Searching crystals of space group P3m1 for a set minimum direct gap

We searched 11 crystals of space group P3m1 for a minimum direct gap of 1.13 eV within 0.05 eV, running WC in ABINIT 10.8.3 on one candidate at a time. The geometries used here came from an earlier relaxation with PBE. The known mean atomic mass of all candidates is given below.

```
candidate   mean atomic mass (u)
ScAlAs2                    55.45
TiSiC2                     24.99
AlInAs2                    72.91
GeSn2Te2Se                107.37
CaZnO2                     34.36
CaTiSO2                    30.40
CaTiSeO2                   39.78
GaAlAs2                    61.64
Na3Li3Sb2                  41.66
HfSiC2                     57.65
MgZnO2                     30.42
```

The choice was guided by earlier results for crystals of space group P3m1: a higher mean atomic mass mostly went with a smaller minimum direct gap.

For the first candidate, MgZnO2, the minimum direct gap came out as 1.62 eV. Too high: the next choice was ScAlAs2, whose mean atomic mass was higher at 55.45 u. The result was 1.60 eV. To bring the value down, we picked AlInAs2, with a higher mean atomic mass of 72.91 u, and obtained 0.26 eV. A linear estimate from the last two results gave a mean atomic mass of about 61.57 u. The closest remaining candidate was GaAlAs2 (61.64 u), which gave 0.49 eV. The value fell short of the target, so we moved to a lower mean atomic mass and took HfSiC2 (57.65 u), which gave 1.16 eV. That matched the target of 1.13 eV, so the search stopped after five runs.